**Screening crystals that contain antimony by Debye temperature**

The question was which of 10 crystals that contain antimony has a Debye temperature of 257.88 K, within 5.00 K. I calculated the Debye temperature one candidate at a time with PBE+D3(BJ) in VASP. Here is the mean nearest-neighbour distance for each candidate, taken from earlier calculations:

| candidate | structure | mean nearest-neighbour distance (Å) |
|---|---|---|
| Sb2Te3 | R-3m | 3.04 |
| Al3GaSb4 | P-43m | 2.66 |
| Sb4Te3Se3 | P2/m | 2.90 |
| Al2SbAs | P3m1 | 2.52 |
| Al3SbAs2 | I-4m2 | 2.50 |
| InSb | zinc blende | 2.83 |
| AlGa3Sb4 | P-43m | 2.66 |
| Sb4Te5Se | C2/m | 3.01 |
| GaSb | zinc blende | 2.66 |
| Al2SbAs | P-4m2 | 2.53 |

The guide here was a trend from earlier results for crystals that contain antimony, in which a larger mean nearest-neighbour distance mostly comes with a lower Debye temperature. The first candidate was Al2SbAs (P3m1), and its Debye temperature came out as 318.60 K. Too high, so I picked AlGa3Sb4, whose mean nearest-neighbour distance of 2.66 Å is larger. Its result was 260.02 K. That matches the target of 257.88 K, so the search among the crystals ended here after two runs.